This section identifies a crystal among 10 crystals of two elements whose band gap equals 1.741 eV within 0.070 eV. Each candidate is calculated in turn with LDA (VWN)+SOC in FLEUR MaX-R8.1. A preceding relaxation with PBE provides the crystal structures used here.

For every candidate, the mean atomic mass is already known and appears in the table below.

| candidate | mean atomic mass (u) |
|---|---|
| SrCl2 (fluorite) | 52.8 |
| TiGe (zinc blende) | 60.2 |
| GeSn (zinc blende) | 95.7 |
| SnS (rock salt) | 75.4 |
| CeO2 (fluorite) | 57.4 |
| GePb (zinc blende) | 139.9 |
| CdS (rock salt) | 72.2 |
| LaN (rock salt) | 76.5 |
| GeSn (NiAs type) | 95.7 |
| SrH2 (fluorite) | 29.9 |

The choice of candidates follows a trend seen in earlier results for crystals of two elements. In these, a higher mean atomic mass usually comes with a smaller band gap.

The first candidate is LaN, whose band gap comes out at 0.000 eV. Since the result is too low, the next candidate has a lower mean atomic mass. SrCl2 (52.8 u) gives 4.784 eV. A straight line through the last two results puts the target at a mean atomic mass of about 67.9 u. Of the remaining candidates, CdS comes closest (72.2 u) and gives 0.000 eV. From a straight line through the two most recent results, the target corresponds to a mean atomic mass of about 65.1 u. The closest remaining crystal is TiGe (60.2 u), with a result of 0.163 eV. A lower mean atomic mass should raise the result, so we calculate CeO2, with 57.4 u, and find 1.760 eV. The calculation for CeO2 gives 1.760 eV and thus meets the target.